We look for the strain along [001] under uniaxial stress that brings the mean nearest-neighbour distance of LiF (rock salt) to 1.998 Å within 0.001 Å, using PET-MAD-S 1.6 in UPET. Runs are possible at 0, +1, +2 and +3 %, and at no other setting.

We start at 0 % and obtain 2.003 Å. We start at the end of the available settings, and the value comes out too high. The remaining settings all lie on one side, so we take +1 % next and find 1.998 Å. The result meets the target 1.998 Å within the tolerance, and we stop here after two runs.